## Finding the pressure at which WO3 (ReO3 type) reaches a given density

Question: which pressure gives WO3 (ReO3 type) a density of 6.99 g/cm³, to within 0.03 g/cm³? Runs with UPET 0.3.1 at the PET-OMat-S level settle it. The possible settings are 0, 5, 10 and 20 GPa, and no others.

At 5 GPa, the starting value is 6.86 g/cm³.

The current value is too low. Pressure raises the density, so 10 GPa is the next choice, and it gives 6.99 g/cm³.

That matches 6.99 g/cm³ within tolerance, so the search stops here, after two runs.